Which of 11 sheets that contain sulfur has an ionisation energy of 6.616 eV, to within 0.060 eV? To answer this, the ionisation energy is calculated with SCAN in VASP for one candidate at a time. Relaxation of the crystal structures was carried out in advance with PBE+D3(BJ). The band gap of each candidate is known from earlier calculations and is listed below.

| candidate | form | band gap (eV) |
|---|---|---|
| Bi2Sb2Te3S3 | 2 layers | 0.53 |
| ZrHf2S6 | single layer | 1.46 |
| WMoS4 | single layer | 1.89 |
| Sb2S3 | 2 layers | 1.22 |
| SnS2 | single layer | 1.86 |
| Sb6Te8S | 2 layers | 0.45 |
| WS3 | single layer | 1.28 |
| ZrS2 | single layer | 1.42 |
| HfS2 | 4 layers | 1.34 |
| MoS2 | 3 layers | 1.12 |
| PtS2 | 4 layers | 0.63 |

Previous results for sheets that contain sulfur indicate that the ionisation energy is mostly higher where the band gap is larger. This relation informs the selection. ZrHf2S6 is calculated first and gives 6.691 eV. Being too high, this value points to a crystal with a smaller band gap. HfS2, with 1.34 eV, is calculated next and gives 6.604 eV. With this value, the crystal meets the target of 6.616 eV and the search is complete after two runs.